## How the biaxial strain in the (001) plane must be set to reach the wanted band gap in HfSiO4 (I-4m2)

We seek the biaxial strain in the (001) plane at which HfSiO4 (I-4m2) has a band gap of 6.16 eV (tolerance 0.01 eV). The band gap is calculated with G0W0@PBE, using VASP. Before these calculations, the structures were relaxed with LDA. Calculations can only be run at the following settings: -1.5, -0.75, 0, +0.75 and +1.5 %.

We start at 0 % and obtain 6.23 eV. The value is above the target. With a single run the direction is unknown, so we try −0.75 %, which gives 6.20 eV. Linearly, the target would lie at about −1.75 %. The closest setting available is −1.5 %. It gives 6.16 eV. That lies within the tolerance, and the search is complete after three runs.

The runs described above are collected in the following table, in the order they were performed.

| strain (%) | band gap (eV) |
|---|---|
| 0 | 6.23 |
| −0.75 | 6.20 |
| −1.5 | 6.16 |